### How the share of Sn replaced by Ge can be chosen to give MgMn6Sn6 (P6/mmm) a set lattice parameter a

We now ask at which share of Sn replaced by Ge the lattice parameter a of MgMn6Sn6 (P6/mmm) reaches 5.614 Å, to within 0.020 Å, and we answer this with calculations using r2SCAN in VASP. The only settings at which we can run the calculation are 0, 16.7, 50, 83.3 and 100 %.

The first run, at 16.7 %, gives 5.523 Å. That lies below the target. With only one run we do not yet know which way to move, so we add a run at 0 %, which yields 5.622 Å. The result therefore lies close enough to the target of 5.614 Å, and we stop after two runs. To reach exactly 5.614 Å, interpolation between the runs indicates a setting of about 1.3 %.